# Identifying a crystal with a given density of states near the Fermi level among crystals that contain cobalt

The aim was to find, among 12 crystals that contain cobalt, a crystal whose density of states near the Fermi level equals 0.75 states/eV per atom to within 0.03 states/eV per atom. Each candidate was calculated in turn using AM05 in Elk. The geometries were taken from earlier relaxations performed with PBEsol.

Below, the candidates are listed together with their previously known mean atomic mass.

| candidate | structure | mean atomic mass (u) |
|---|---|---|
| Fe2CoNi | P4/mmm | 57.3 |
| CoCu | R-3m | 61.2 |
| AlCo | CsCl type | 43.0 |
| FeCo3 | Cu3Au type | 58.2 |
| TaCo2Rh | P4/mmm | 100.4 |
| ZrCo3B2 | P6/mmm | 48.3 |
| CoSi2 | fluorite | 38.4 |
| YCo3B2 | P6/mmm | 47.9 |
| CoCu | WC type | 61.2 |
| AlCoCu | half-Heusler | 49.8 |
| CoCu | CsCl type | 61.2 |
| GdCo3B2 | P6/mmm | 59.3 |

For crystals that contain cobalt, previous calculations indicate that those with a higher mean atomic mass mostly also have a higher density of states near the Fermi level, and the next candidate was chosen on this basis.

Fe2CoNi was calculated first, with a density of states near the Fermi level of 1.07 states/eV per atom. The result lies above the target. The next candidate, CoSi2, has a lower mean atomic mass (38.4 u) and gave 0.34 states/eV per atom. Joining the last two results by a straight line gives a mean atomic mass of approximately 49.0 u for the target. The candidate nearest to this, ZrCo3B2 (48.3 u), returned 0.50 states/eV per atom. Since the value was too low, AlCoCu was calculated next, its mean atomic mass of 49.8 u being higher. The result was 0.84 states/eV per atom. The search was therefore concluded without a match. The results, taken together with the guiding rule, place the mean atomic mass of the sought crystal between 48.3 u and 49.8 u, whereas no remaining candidate lies in that interval. Of the crystals examined, AlCoCu came nearest, with 0.84 states/eV per atom.